Here, BLYP calculations in SIESTA 5.4.2 locate the biaxial strain in its plane that gives GaIn5Se6 (single layer) a band gap of 1.745 eV to within 0.030 eV. The calculations use crystal structures relaxed beforehand with another method, PBEsol. Runs are possible at 0, +1, +2 and +3 % only.

The initial setting is +2 %, and the result is 1.387 eV.

The value is too low, and a single run gives no direction, so the next run uses 0 %. It yields 1.745 eV. The value falls within the tolerance of the target, which ends the search.